Consider 12 crystals of four elements. Using r2SCAN+D3(BJ) in VASP, we calculate the minimum direct gap candidate by candidate until one reaches 0.16 eV within 0.04 eV. From earlier calculations we have the mean nearest-neighbour distance for each candidate. These values are shown below.

```
candidate	mean nearest-neighbour distance (Å)
BiSb3Te3Se3 (R3m)	2.96
W4TeSe4S3 (Cm)	2.47
In6TeSe2S3 (Cm)	2.58
AlB5P3N3 (Amm2)	1.61
GaIn2AsP2 (P3m1)	2.46
ZnCdSn2O4 (Imm2)	2.09
Hf4TiSnS12 (P-1)	2.50
Ga2In6Te3Se5 (Pm)	2.63
KAg2PS4 (I-42m)	2.32
GeSnSe3S (P3m1)	2.59
BiSb3Te3S3 (Cm)	2.81
MgCd2SnO4 (Amm2)	2.05
```

Earlier results for crystals of four elements show that mean nearest-neighbour distance and minimum direct gap mostly move in opposite directions, so that a larger mean nearest-neighbour distance tends to go with a smaller value of minimum direct gap. We use this to guide the choice among the candidates. The search opens with ZnCdSn2O4, whose minimum direct gap is 1.15 eV. The value lies above the target, so the next candidate should have a larger mean nearest-neighbour distance. We take BiSb3Te3S3, with 2.81 Å, and obtain 0.26 eV. The straight line through the two latest results meets the target at a mean nearest-neighbour distance of about 2.89 Å. Among the remaining crystals BiSb3Te3Se3, with 2.96 Å, is closest, and its result is 0.16 eV. This crystal is therefore the one we were looking for.